This entry follows a search among 17 point defects in crystals that contain sulfur for a change in volume per atom of -1.875 %, to within 0.200 %. Each candidate was calculated in turn with PET-OMat-S+D3(BJ) in UPET.

For reference, here is the distance to the site's neighbours of every candidate, taken from previous calculations.

```
candidate    crystal structure                      defect  mean distance to neighbours (Å)
W2SeS3                    P3m1  Ta-doped, cell of 24 atoms                            2.493
MgCd2S3                   P3m1  As-doped, cell of 24 atoms                            2.550
WMoS4                       Cm  As-doped, cell of 36 atoms                            2.562
Cd5Te4S                    R3m   P-doped, cell of 30 atoms                            2.488
Hf2Se3S                   P3m1  Bi-doped, cell of 24 atoms                            2.980
Ga4Te3S                   P3m1                    8.33% As                            2.444
PtSnSe2S2                 P3m1   N-doped, cell of 24 atoms                            2.189
Mo2SeS3                   Pmm2  Sb-doped, cell of 24 atoms                            2.749
Zn4SeS3                     Pm                    12.5% In                            2.591
In8Te2Se3S3               P3m1                    12.5% Pb                            2.900
In2SeS                   P-6m2   N-doped, cell of 32 atoms                            2.153
Y2MgS4                  spinel  Ti-doped, cell of 28 atoms                            2.519
Ga3InS4                   P3m1  Te-doped, cell of 32 atoms                            2.617
Ga4TeSe2S                 P3m1                       25% P                            2.314
Hf2SeS3                   P3m1  Cl-doped, cell of 24 atoms                            2.653
AlGaIn2Se3S               P3m1  Fe-doped, cell of 32 atoms                            2.412
ZnAg2SnS4                I-42m  Br-doped, cell of 32 atoms                            2.795
```

For point defects in crystals that contain sulfur, previous calculations suggest a simple rule: where the distance to the site's neighbours is larger, the change in volume per atom is mostly larger. The next candidate is picked accordingly.

The search begins with As-doped MgCd2S3, which gives 1.694 %.

Too high, so we looked for a smaller distance to the site's neighbours. The choice is N-doped PtSnSe2S2, whose distance to the site's neighbours is 2.189 Å, and the result is -2.144 %.

The result lies below the target. We therefore moved to a larger distance to the site's neighbours and tried Ga4TeSe2S with 25% P (2.314 Å), which gives -2.104 %.

Too low, so we looked for a larger distance to the site's neighbours. The choice is Ga4Te3S with 8.33% As, whose distance to the site's neighbours is 2.444 Å, and the result is -1.966 %.

The search is finished: this is the crystal that was sought, found after four runs.